## Finding the biaxial strain in the (001) plane that gives In2CdSe4 (I-42m) a desired mean nearest-neighbour distance

Here the question is at which biaxial strain in the (001) plane the mean nearest-neighbour distance of In2CdSe4 (I-42m) comes to 2.597 Å (within 0.001 Å). Calculations with PBEsol in GPAW provide the answer. Runs are available at -2.4, -1.2, 0, +1.2 and +2.4 % and at no other settings.

At 0 %, the starting point, the result is 2.609 Å. The value so far is too high. Since stretching a crystal usually moves its atoms apart, the next run moved to -1.2 %, which gave 2.603 Å. From a straight line through the last pair of results, the target should be reached near -2.4 %. The nearest setting available to us is -2.4 %, and it yields 2.597 Å. This is close enough to 2.597 Å to satisfy the tolerance, and the search stops at this point.

The runs are gathered below, in the same order in which they were performed.

| strain (%) | mean nearest-neighbour distance (Å) |
|---|---|
| 0 | 2.609 |
| -1.2 | 2.603 |
| -2.4 | 2.597 |